This section identifies which of 8 films that contain beryllium reaches an electron affinity of 2.085 eV to within 0.060 eV. Each candidate is calculated in turn with PBE in Quantum ESPRESSO 7.5.

Earlier calculations give the band gap for every candidate, as listed in the following table.

```
candidate           crystal structure                     film  band gap (eV)
Mg2BeCd2Te5(11-20)                R3m                    6.8 Å           1.86
MgBe3O4(010)                       Cm                    5.7 Å           4.08
Be3Se2S(11-20)                      –   11 Å, S at the surface           3.12
BeS(110)                  zinc blende                    5.2 Å           2.21
MgBeO2(11-20)                    P3m1                    6.1 Å           3.52
ZnBeSe2(110)                    I-42d                    7.8 Å           2.66
BeSe(11-20)                         –  11 Å, Se at the surface           3.12
Zn4BeSe5(100)                   I-4m2                    7.9 Å           2.00
```

The choice of candidates follows a trend from earlier results for films that contain beryllium: a larger band gap mostly comes with a smaller electron affinity.

BeSe(11-20) is calculated first and gives an electron affinity of 2.908 eV. Being above the target, the result calls for a larger band gap. The next candidate, MgBe3O4(010) at 4.08 eV, gives 1.951 eV. This is below the target, so a crystal with a smaller band gap is next: MgBeO2(11-20), with 3.52 eV. It gives 2.097 eV. This crystal meets the target, and no further candidates are examined.